The aim of this search is to find the biaxial strain in the (0001) plane at which the effective hole mass of ZrIN (R-3m) reaches 0.617 mₑ, within 0.007 mₑ. Each setting is checked by a calculation with r2SCAN+rVV10 in VASP. The available settings are -1.5, -1, -0.5 and 0 %, and runs at any other setting are not possible.

The initial run is made at -0.5 % and returns 0.635 mₑ. Because the result is too high and one run cannot tell which way to go, 0 % is tried as a second setting, giving 0.676 mₑ. Reversing the direction of the previous step, which proved wrong, the run at -1.5 % yields 0.568 mₑ. A straight line through the last two runs reaches the target at about -0.82 %. The nearest available setting is -1 %, which gives 0.600 mₑ. Because the results for the neighbouring settings -1 % and -0.5 % bracket the target of 0.617 mₑ without either lying within the tolerance, no setting is selected. The nearer one is -1 %, which gives 0.600 mₑ. A straight line through both results meets the target at approximately -0.76 %.